We want a crystal among 14 crystals that contain carbon whose minimum direct gap is 3.685 eV to within 0.100 eV. Each candidate is calculated separately with PBEsol in VASP. Known mean nearest-neighbour distances from earlier calculations, one per candidate:

| candidate | structure | mean nearest-neighbour distance (Å) |
|---|---|---|
| MgCdC2O6 | R-3 | 1.4740 |
| SrHfC3N6 | R3 | 1.4356 |
| SiPbC2 | R3m | 1.9693 |
| Cu2CN2 | I4/mmm | 1.5822 |
| NbTlC2 | P6_3mc | 2.0814 |
| Si7PbC8 | Pm | 1.8980 |
| BaSnC2S2N2Cl2 | Pm | 1.8999 |
| Ag2CO3 | P2_1/m | 1.5887 |
| Al5C3N | P6_3/mmc | 1.9554 |
| Al5C3N | P6_3mc | 1.9267 |
| Si5GeC6 | Cm | 1.8889 |
| ZrSi3C4 | Amm2 | 1.9225 |
| CaCN2 | R-3m | 1.5375 |
| SiSn3C4 | P-43m | 2.0181 |

Earlier results for crystals that contain carbon show that those with a larger mean nearest-neighbour distance mostly have a smaller minimum direct gap. This guides the choice. The first candidate is Al5C3N (P6_3mc), with a minimum direct gap of 1.488 eV. The value is too low. Moving to a smaller mean nearest-neighbour distance, we take Cu2CN2, whose mean nearest-neighbour distance is 1.5822 Å, and obtain 1.270 eV. The result for Cu2CN2 moved away from the target, against the rule of thumb, so the mean nearest-neighbour distance is not all that counts. The search continues. Since the value falls short of the target, we pick SrHfC3N6, with a smaller mean nearest-neighbour distance of 1.4356 Å. Its result is 3.656 eV. This is the crystal the search was looking for. It took three runs.